Calculations with PET-OMAD-S in UPET are used to find a suitable pressure for Ti2TaNbN4 (P2/m). The target is a lattice parameter c of 5.233 Å. The tolerance is 0.004 Å. Calculations are restricted to the settings 0, 4, 8 and 12 GPa.

Run one uses 0 GPa. It yields 5.290 Å. The current value is too high. It is known that pressure usually shortens the lattice parameters. The search therefore moves to 8 GPa, which gives 5.243 Å. The direction was right, but the step was too small. A run at 12 GPa, further along, follows. The result is 5.221 Å. No available setting meets the tolerance. The neighbouring settings 8 GPa and 12 GPa give results on either side of 5.233 Å. Of the two, 8 GPa comes closest, with 5.243 Å. Linear interpolation places the target near 9.8 GPa.